Finding a crystal with a target band gap among crystals that contain indium

Among 16 crystals that contain indium, the goal is a band gap of 3.6 eV, within 0.1 eV. Candidates are calculated individually with PBE using SIESTA. All structures used here come from an earlier relaxation with PBEsol. The mean atomic mass is already known for every candidate, as listed below.

```
candidate	structure	mean atomic mass (u)
Mn3In2Ru3C2	P4mm	72.2
Al3InN4	Pm	31.5
Al2In3P5	R3m	55.3
YAlInN3	P3m1	45.5
InAg2Sn	P2/m	112.3
Y3InN4	I4/mmm	54.7
AlIn3N4	Pm-3m	53.4
Ga2In2SbAs2P	Pmm2	84.0
In2Hg	I4/mmm	143.4
ScAl2InO6	R3	31.0
YAl2InN4	R3m	39.2
YSc3InN5	Cm	40.9
Mg2Al3InO8	R-3m	26.6
YScInN3	Imm2	48.5
In4Ni	Ccce	103.6
MnInO3	Pnma	43.6
```

Earlier results for crystals that contain indium suggest that a higher mean atomic mass usually goes with a smaller band gap, and we use that to guide the choice.

The first candidate, YAlInN3, gives 1.6 eV. The value is below the target. A crystal with a lower mean atomic mass is needed, so I took Mg2Al3InO8 (mean atomic mass of 26.6 u), and it gives 3.6 eV. That is within tolerance, so this crystal is the answer to the search.